### Finding the share of Al replaced by Ga at which AlN (single layer) reaches a target band gap

Finding the share of Al replaced by Ga at which the band gap of AlN (single layer) is 2.27 eV, within 0.05 eV, took several PBE calculations in Quantum ESPRESSO, which I describe below. Bear in mind that the calculations can be set up at 0, 25, 50, 75 and 100 % and at no other settings.

The first run, at 25 %, gave 2.78 eV. Since the result was too high and one point alone gives no direction, I added a run at 75 %, which came out at 2.42 eV. Drawing a straight line through the last two results puts the target at roughly 96 %. The closest setting I could use was 100 %, and there the result was 2.18 eV. No setting reached the target in the end. 75 % and 100 % are neighbours among the available settings, and 2.27 eV lies between their results, yet neither result falls within the tolerance. The closer of the two is 100 %, with 2.18 eV, and a straight line between them reaches the target at about 91 %.